## CrMoGe2S2 (P2/m): biaxial strain in the (001) plane needed for a given in-plane stress

Target: an in-plane stress of 3.149 GPa (within 0.400 GPa) for CrMoGe2S2 (P2/m). The biaxial strain in the (001) plane is varied and each setting is calculated with PBEsol in the unnamed code. Calculations are available only at -3, -1.5, +1.5 and +3 %.

First run: -1.5 %, giving -1.989 GPa.

The value so far is too low. Since more stretching needs more tensile stress, the next run uses +1.5 %, which gives 1.674 GPa.

A straight line through the last two runs reaches the target at about +2.7 %. The nearest available setting, +3 %, gives 3.040 GPa.

The setting +3 % meets the target, giving 3.040 GPa.

In the following table, the runs are listed in the order in which they were carried out.

```
strain (%)  in-plane stress (GPa)
-1.5                       -1.989
1.5                         1.674
3                           3.040
```